The aim is to find the pressure giving LaAgO2 (P6_3/mmc) a volume per atom of 18.630 Å³, accurate to 0.200 Å³. Each run is a BLYP calculation in the unnamed code. Only the settings 0, 5, 10 and 20 GPa are available for runs.

We start at 0 GPa, which gives 20.516 Å³. As pressure lowers the volume per atom, and the result so far is too high, 10 GPa is tried next. It yields 18.619 Å³. This meets the target of 18.630 Å³ within the tolerance, so no further runs are needed. Between the runs, the value would be exactly 18.630 Å³ at about 9.94 GPa, by interpolation.